# The biaxial strain in the (010) plane at which SnO (Pmn2_1) attains a chosen volume per atom

We ask at which biaxial strain in the (010) plane the volume per atom of SnO (Pmn2_1) reaches 17.94 Å³, within 0.05 Å³, and answer this with r2SCAN+rVV10 calculations in VASP. Runs are available at -3, -2, -1 and 0 % and at no other settings.

Beginning at 0 %, we find 18.88 Å³.
The value so far is too high. Since stretching a crystal usually gives it more volume, the next run moved to -1 %, which gave 18.56 Å³.
Following a straight line through the two most recent runs, we expect the target around -2.9 %. At -3 %, the nearest available setting, we obtain 17.95 Å³.
This meets the target of 17.94 Å³ within the tolerance, which concludes the search.